One at a time, 10 crystals of space group Cmmm are calculated with WC in FLEUR MaX-R8.1 until one shows a net spin moment per atom of 0.42 μB, within 0.07 μB. The crystal structures had been relaxed with PBEsol before these calculations.

For each candidate, earlier calculations give the density of states near the Fermi level shown in the table.

<table>
<tr><th>candidate</th><th>DOS within 0.2 eV of the Fermi level (states/eV per atom)</th></tr>
<tr><td>Fe4Co3Ni</td><td>1.003</td></tr>
<tr><td>Fe7Ni</td><td>1.011</td></tr>
<tr><td>CoCu3</td><td>0.685</td></tr>
<tr><td>TaVO4</td><td>0.536</td></tr>
<tr><td>Al3Fe5</td><td>0.931</td></tr>
<tr><td>HfVSe4</td><td>0.651</td></tr>
<tr><td>TaRuO4</td><td>0.640</td></tr>
<tr><td>Fe3Ni</td><td>1.146</td></tr>
<tr><td>NbVO4</td><td>0.543</td></tr>
<tr><td>MnCo2Ni5</td><td>1.179</td></tr>
</table>

Earlier results for crystals of space group Cmmm show that those with a higher density of states near the Fermi level mostly have a larger net spin moment per atom, which guides the choice among these candidates. First comes Fe3Ni, with a net spin moment per atom of 1.88 μB. Since the result is too high, the next candidate has a lower density of states near the Fermi level. This is HfVSe4, at 0.651 states/eV per atom, and it gives 0.18 μB. Linear estimation from the last two results suggests a density of states near the Fermi level of about 0.721 states/eV per atom. Nearest among those left is CoCu3, with 0.685 states/eV per atom, which gives 0.32 μB. Since the result is too low, the next candidate has a higher density of states near the Fermi level. This is Al3Fe5, at 0.931 states/eV per atom, and it gives 0.41 μB. The crystal thus meets the target within the tolerance, and the search ended.